Screening crystals that contain gallium for a target band gap

HSE06@PBE calculations in GPAW 26.7.0, one candidate at a time, seek a band gap of 4.14 eV (within 0.10 eV) among 13 crystals that contain gallium. All calculations use structures relaxed earlier with r2SCAN.

Each candidate's mean atomic mass is known beforehand and listed below.

```
candidate,mean atomic mass (u)
Al3GaIn2Sb6 (Cm),93
Ga2HgTe4 (I-42m),121
Ga7BAs8 (Pm),69
Al3Ga3Sb4As2 (Pmm2),77
GaInP2 (R3m),62
Li3AlGa2Se3S3 (Cm),43
AlGa2InO6 (R3),38
GaN (wurtzite),42
GaInHgTe4 (I-4),128
AlGa3Sb4 (Amm2),90
LiGaO2 (I4_1/amd),27
Y2GaInN4 (Pm),52
GaAg2BiO4 (P-3m1),70
```

The choice is guided by earlier results for crystals that contain gallium: where the mean atomic mass is higher, the band gap is mostly smaller.

Ga2HgTe4 comes first and gives 1.01 eV. Too low, hence a lower mean atomic mass. Y2GaInN4, at 52 u, gives 1.55 eV. Since the value is too low, the search moves to a lower mean atomic mass: LiGaO2 (27 u), giving 5.11 eV. A straight line through the last two results puts the target at a mean atomic mass of about 34 u. Of those left, AlGa2InO6 comes nearest (38 u) and gives 4.33 eV. A straight line through the last two points calls for a mean atomic mass of about 41 u. GaN, whose mean atomic mass is 42 u, comes nearest and gives 3.21 eV. Mean atomic mass of the wanted crystal, as inferred from the results and the search rule: between 38 u and 42 u. No untried candidate lies in this range, so the search stops here. The closest value, 4.33 eV, belongs to AlGa2InO6.